SnSeS (P3m1): setting the electronic permittivity by changing the biaxial strain in the (0001) plane

At which biaxial strain in the (0001) plane does the electronic permittivity of SnSeS (P3m1) reach 8.52, within 0.03? Calculations with r2SCAN+D3(BJ) in the unnamed code answer this. Before these calculations, the structures had been relaxed with PBE+D3(BJ). Only the values -2.4, -1.2, 0 and +1.2 % can be sampled in the calculations.

The first run, at 0 %, gives 8.86.

Too high so far. To find the direction, a second run is made at +1.2 %, giving 9.16.

A linear estimate from the last two runs puts the target near −1.4 %. The closest setting is −1.2 %. It gives 8.66.

The last two runs, joined by a straight line, point to about −1.9 %. At −2.4 %, the nearest available setting, the result is 8.52.

The result is within the tolerance, so the search stops. In total we made four runs.